Our goal here is a volume per atom of 32.27 Å³ for GaIn7Te4Se4 (Pm), within 0.02 Å³. We vary the strain along [100] under uniaxial stress and calculate each setting with rev-vdW-DF2 in VASP. Here the calculations cover -2, -1, 0, +1 and +2 % and no other settings.

We start at 0 % and get 32.40 Å³.

Right now we are too high. Here the physics helps: stretching a crystal usually gives it more volume. That points us to −1 %, which gives 32.28 Å³.

Close enough: the result sits within the tolerance, so the search ends here.